### The biaxial strain in the (001) plane at which HfO2 (P4_2/nmc) reaches a chosen band gap

At which biaxial strain in the (001) plane does HfO2 (P4_2/nmc) have a band gap of 4.713 eV, within 0.020 eV? To find out, we run r2SCAN calculations in Quantum ESPRESSO 7.5 at several settings. Before these calculations, the structures were relaxed with PBEsol, which is not the method used for the values themselves. Calculations are available only at 0, +0.5, +1 and +1.5 %, so the answer has to be chosen from among these settings.

The search opens with a run at 0 %, which gives 4.778 eV. We started at one end of the available settings, and the value there is too high. Only the settings on the opposite side can help, so the next run uses +1 % and yields 4.666 eV. Taking the last two runs as points on a straight line puts the target at roughly +0.58 %. Running at +0.5 %, as near to that as the settings allow, gives 4.775 eV. The search therefore stops without success. The results for +0.5 % and +1 %, two neighbouring settings, enclose 4.713 eV, but neither is within the tolerance. We report +1 % as the closest, with 4.666 eV, and note that a straight line between the two results reaches the target at about +0.78 %.